For Ge4Se3S (Pm), the minimum direct gap is to be brought to 0.84 eV, within 0.01 eV, by varying the biaxial strain in the (001) plane. Calculations with WC in PySCF supply the values. Relaxation of the structures was done separately, with rev-vdW-DF2, before the present calculations. No setting other than -1, -0.5, 0, +0.5 and +1 % is available for a run.

The search begins at 0 %, which gives 0.91 eV. This is too high, and one run does not show which direction to take. A second run at -1 % gives 0.76 eV. A linear estimate from the last two results puts the target near -0.47 %. The closest setting available, -0.5 %, gives 0.84 eV. This is within the tolerance, and the search ends.